**Finding a wanted effective electron mass among crystals that contain chlorine**

The aim is to find, among 16 crystals that contain chlorine, one with an effective electron mass of 0.74 mₑ ± 0.05 mₑ. Candidates are calculated one by one with r2SCAN in VASP.

For each candidate, the band gap from earlier calculations is shown in the table.

```
candidate            structure  band gap (eV)
Cs2NaAlCl6               Fm-3m          4.899
LiCuCl2                   R-3m          2.478
SrCaAsCl                  Pmmm          0.456
La2C2BrN4Cl                 Pm          3.684
PbBrCl                    Cmmm          3.068
Cs2CdPbBr5Cl              Pmmm          1.159
CaBrCl                    Cmmm          5.394
MgZnCl4                     Pc          5.349
Rb2Au2I3Cl3                 P1          0.435
Cs2SnCl6                 Fm-3m          3.208
RbKNaInCl6               F-43m          3.850
CsZnCl3       cubic perovskite          2.042
Rb2PtCl6                 Fm-3m          2.113
CsKNaYCl6                F-43m          5.673
Cs2GeCl6                 Fm-3m          2.662
Cs2SiCl6                 Fm-3m          3.872
```

Earlier data on crystals that contain chlorine show a trend. A larger band gap mostly comes with a larger effective electron mass.

1. First candidate: PbBrCl. Result: 0.34 mₑ.
2. This is too low. A crystal with a larger band gap is next: Cs2SiCl6, with 3.872 eV. It gives 0.67 mₑ.
3. Too low. Next is Cs2NaAlCl6, whose band gap is larger at 4.899 eV. The result is 0.45 mₑ.
4. For Cs2NaAlCl6, the value moved the wrong way. The band gap is therefore not the only factor. The search goes on. To bring the value up, a crystal with a larger band gap is chosen. This is CsKNaYCl6 (5.673 eV), which gives 1.50 mₑ.
5. The linear estimate for the band gap is about 5.113 eV. MgZnCl4 comes closest among the remaining candidates, at 5.349 eV. Result: 0.47 mₑ.
6. Linear estimate: a band gap of about 5.434 eV. Nearest candidate left: CaBrCl, with 5.394 eV. Result: 0.72 mₑ.

This crystal is the one that was looked for.